Screening crystals that contain aluminium for a target value of the Debye temperature

From 11 crystals that contain aluminium, a crystal is to be identified whose Debye temperature is 507.61 K, within 10.00 K. The Debye temperature is obtained one candidate at a time from MACE-MPA-0 calculations in MACE.

The mean atomic mass is known for every candidate and is given in the following table.

| candidate | structure | mean atomic mass (u) |
|---|---|---|
| AlP | rock salt | 28.98 |
| ScAlGaBiO6 | R3 | 44.66 |
| ScVAl2 | Pmmm | 37.47 |
| AlGa2InO6 | R3 | 37.72 |
| AlGaIn6P8 | Pm | 64.59 |
| AlCoMo2 | F-43m | 69.45 |
| AlGa3Bi3As | Pmm2 | 117.25 |
| AlIn3N4 | P3m1 | 53.43 |
| Al6InSb5P2 | R3m | 67.68 |
| Al4NiCu | C2/m | 38.36 |
| Ba3AlO5 | I4/mcm | 57.66 |

Among crystals that contain aluminium, the Debye temperature has in earlier results mostly fallen as the mean atomic mass rises, and the search is guided accordingly. For Al4NiCu, the first candidate, the calculation gives 363.83 K. The result lies below the target. The next choice is therefore ScVAl2, whose mean atomic mass of 37.47 u is lower. Its result is 481.79 K. As the value falls short of the target, the next candidate should have a lower mean atomic mass. This is AlP, at 28.98 u, which gives 544.96 K. The search therefore ends without a match. On the evidence of the results so far and the rule that guided the search, the wanted crystal should have a mean atomic mass between 28.98 u and 37.47 u, yet none of the untried candidates falls within that interval. The closest value obtained was that of ScVAl2, at 481.79 K.